### The change in volume per atom of SiGeSn2 (P-4m2) as a function of pressure

For SiGeSn2 (P-4m2), the task is to locate the pressure that gives a change in volume per atom of -5.96 %, with a tolerance of 0.30 %. The runs are done with LDA in CP2K 2026.2. It is worth keeping in mind that the runs are limited to a fixed set of settings, namely 1.5, 3, 4.5 and 6 GPa.

At 1.5 GPa, the starting point, the result is -2.28 %. Since the first run, made at the end of the range, gave a value that was too high, every setting that could lower it lies on the same side. We take 4.5 GPa next and find -6.15 %. The result therefore meets the target of -5.96 % within the tolerance, and we end the search.